Question: at which biaxial strain in the (001) plane does the band gap of WO3 (ReO3 type) reach 0.40 eV, within 0.01 eV? Answered by calculations with PBEsol in CP2K. Given: calculations can be carried out at 0, +0.8, +1.6 and +2.4 % and at no intermediate or further setting.

The first run is at 0 % and gives 0.48 eV. Since the first run already sat at an end of the range and came out too high, every remaining candidate lies on one side of it. Next: +1.6 %. Result: 0.40 eV. The target is 0.40 eV, and this result is within the tolerance. Total: two runs.